**Which of the crystals of space group I4/m has the wanted density**

Which of 10 crystals of space group I4/m has a density of 19.69 g/cm³, within 0.50 g/cm³? I calculated the density for one candidate at a time, using HSE06 in the unnamed plane-wave code. Each candidate's mean atomic mass is known beforehand and listed here.

| candidate | mean atomic mass (u) |
|---|---|
| Hf5Se4 | 134.26 |
| Au4W | 194.34 |
| Pt4Mo | 175.25 |
| Pt4W | 192.83 |
| Ni4W | 83.72 |
| Ca2LiRuO6 | 28.42 |
| CrPt4 | 166.46 |
| Ba4CdO5 | 74.17 |
| TiAu4 | 167.15 |
| Nb5Se4 | 86.71 |

The choice of candidates rests on earlier results for crystals of space group I4/m: those with a higher mean atomic mass mostly have a higher density.

Nb5Se4 comes first. The calculation gives 7.75 g/cm³.

Too low. I moved to a higher mean atomic mass with Pt4W (192.83 u), which gives 21.25 g/cm³.

The linear estimate from the last two results is a mean atomic mass of about 180.57 u. The closest remaining candidate is Pt4Mo, at 175.25 u, giving 19.40 g/cm³.

That meets the target of 19.69 g/cm³, and the search stops after three runs.